## Picking a candidate from crystals that contain oxygen with a given band gap

To find which of 14 crystals that contain oxygen has a band gap of 1.15 eV within 0.10 eV, I calculated the band gap for one candidate at a time with LDA in CP2K.

Previous calculations have already provided the formation energy of all candidates, as shown here:

<table>
<tr><th>candidate</th><th>formation energy (eV/atom)</th></tr>
<tr><td>MgAg2C2O6 (R-3)</td><td>-1.467</td></tr>
<tr><td>ScAl2InO6 (P-3m1)</td><td>-3.104</td></tr>
<tr><td>ZrTiGe2O6 (P4/mmm)</td><td>-2.269</td></tr>
<tr><td>ScAl3O6 (R-3)</td><td>-3.400</td></tr>
<tr><td>Zr3TiSe2O6 (Pm)</td><td>-2.963</td></tr>
<tr><td>SnSO (P2_13)</td><td>-0.944</td></tr>
<tr><td>Y2SnPbO6 (R-3)</td><td>-2.648</td></tr>
<tr><td>ZrSn3O8 (I-42m)</td><td>-2.258</td></tr>
<tr><td>AlFeO3 (R3c)</td><td>-2.366</td></tr>
<tr><td>NiP2O6 (P-31m)</td><td>-1.988</td></tr>
<tr><td>GaInCu2O4 (R-3m)</td><td>-1.361</td></tr>
<tr><td>CoAgO2 (R-3m)</td><td>-0.897</td></tr>
<tr><td>ScInCu2O4 (C2/m)</td><td>-1.938</td></tr>
<tr><td>La2AlGaO6 (C2/m)</td><td>-3.315</td></tr>
</table>

What helps in picking candidates is that, for crystals that contain oxygen, earlier results mostly pair a higher formation energy with a smaller band gap. Starting with SnSO, the result is 0.18 eV. Too low. A lower formation energy should help, so MgAg2C2O6 is next, with a formation energy of -1.467 eV/atom, and it gives 1.25 eV. So this crystal is the one, found after two runs.